To find the share of Sn replaced by Si at which Sn (I4_1/amd) has a density of 7.065 g/cm³ (within 0.100 g/cm³), calculations were run with PET-OMAD-S using UPET. The settings covered by the runs are 0, 25, 62.5, 75 and 100 %. No other settings can be checked with this data.

Starting at 75 %, the calculation gives 4.669 g/cm³. Too low so far. A second point is needed to find the direction, and the run at 62.5 % gives 5.254 g/cm³. The last two runs define a straight line that meets the target at about 24 %. The nearest setting available is 25 %, where the calculation gives 6.645 g/cm³. Since the last step did not go far enough, 0 % is tried next, and it gives 7.361 g/cm³. No setting meets the tolerance. The target of 7.065 g/cm³ lies between the results for 0 % and 25 %, which are neighbouring settings, but neither result is close enough. The closest is 0 %, with 7.361 g/cm³. A straight line between the two results reaches 7.065 g/cm³ at about 10 %.